## Determination of the strain along [111] under uniaxial stress at which AlN (zinc blende) attains a prescribed minimum direct gap

The strain along [111] under uniaxial stress at which the minimum direct gap of AlN (zinc blende) attains 3.960 eV, to within 0.010 eV, is to be determined. For this purpose, calculations are carried out with PBEsol using Quantum ESPRESSO 7.5. The settings open to calculation are restricted to 0, +0.8, +1.6 and +2.4 %.

A value of 3.873 eV results from the first run, at +1.6 %. This value is too low. Since a single run does not show in which direction to proceed, a second run is made at +2.4 %. It gives 3.786 eV. A straight line drawn through the last two points meets the target at about +0.80 %. The next run is carried out at the nearest available setting, +0.8 %, with the result 3.955 eV. This is within the tolerance, and the search ends.